Finding the share of In replaced by Al at which In2SbP (Cm) reaches a target lattice parameter b

At what share of In replaced by Al does In2SbP (Cm) reach a lattice parameter b of 4.376 Å, within 0.020 Å? Calculations with PBE in VASP can answer that, as follows. Only the following settings can be run: 0, 25, 50, 75 and 100 %.

I started at 50 %, which gives 4.282 Å. The value is below the target. With only one point the direction is unknown, so I tried 0 % next, which gives 4.446 Å. A straight line through the last two runs reaches the target at about 21 %. The nearest available setting is 25 %, which gives 4.381 Å. That is within tolerance of the target, so the search stops here.